The question here is at which isotropic strain the energy above the undeformed crystal of GaAs (zinc blende) reaches 4.2 meV/atom, within 1.0 meV/atom, and we answer it with r2SCAN calculations in the unnamed plane-wave code. Only the settings -3, -2.5, -2, -1.5, -1 and −0.5 % are available for runs, so the search is limited to these.

A first run at −0.5 % comes out at 1.2 meV/atom. Our current value is too low. Physics points the way here: the energy rises as the crystal is deformed further. Following that, we moved to −1 % and obtained 4.8 meV/atom. With that, the result sits within the tolerance of the target, and the search closes after two runs.